This search goes through 15 crystals of 5 elements until one reaches a minimum direct gap of 0.40 eV within 0.09 eV. Calculations use PBEsol in VASP 6.6.1, one candidate at a time.

Previous calculations provide the volume per atom of every candidate, as listed below.

```
candidate       structure  volume per atom (Å³)
SrCa2Zr2Nb2O12       R-3m                  13.7
Zn2Cd2Te2SeS         Amm2                  27.1
Hg3Pb3TeSe2S3        P31m                  31.5
Zn3CdTe2SeS            Cm                  25.6
MgZrHfPbO6            I-4                  12.7
Ba4AlGa3Si4H4        P3m1                  20.0
BaSrHfTiO6         P4/mmm                  13.2
CsCaHfNbO6          F-43m                  13.6
AlGa2InAsP3            Cm                  22.0
HfSi2Ge4SnO16          Cm                   9.7
BaLaPbPO6           F-43m                  13.5
Ca2MgSb2H4O10         P-1                  11.4
YAl2Ga2InAs6           Cm                  25.2
BaTiSnPbO6            I-4                  13.0
ZnCu2SiSe2S2           C2                  19.1
```

For crystals of 5 elements, earlier results link a larger volume per atom to a smaller minimum direct gap in most cases. This trend guides which candidate is tried next. We start with BaSrHfTiO6. Its minimum direct gap comes out as 2.04 eV. Since the value is too high, we choose Zn3CdTe2SeS, whose volume per atom is larger at 25.6 Å³. The result is 0.69 eV. From a linear estimate, the target lies at a volume per atom of about 28.3 Å³. Among the candidates left, Zn2Cd2Te2SeS is closest with 27.1 Å³, giving 0.45 eV. With this result, the sought crystal is found and the search is complete.